### Finding the pressure that gives W (bcc) a chosen Fermi velocity

Using revTPSS in VASP 6.6.1, we look for the pressure that brings the Fermi velocity of W (bcc) to 8.41 ×10⁵ m/s, within 0.02 ×10⁵ m/s. Any answer must be taken from the settings that can actually be run, which are 0, 5, 10 and 15 GPa.

Starting at 0 GPa, the result is 8.22 ×10⁵ m/s. With the first run at the end of the available range and its result too low, the search can only move one way. Next is 5 GPa, which gives 8.34 ×10⁵ m/s.

On a straight line through the two most recent points, the target would be met at about 7.9 GPa. The closest available setting, 10 GPa, gives 8.46 ×10⁵ m/s. None of the available settings is within the tolerance. The target, 8.41 ×10⁵ m/s, falls between the results for 5 GPa and 10 GPa, and these two are neighbours. Of the two, 10 GPa is closer, with 8.46 ×10⁵ m/s. Drawing a straight line between the two results gives about 7.9 GPa for the target.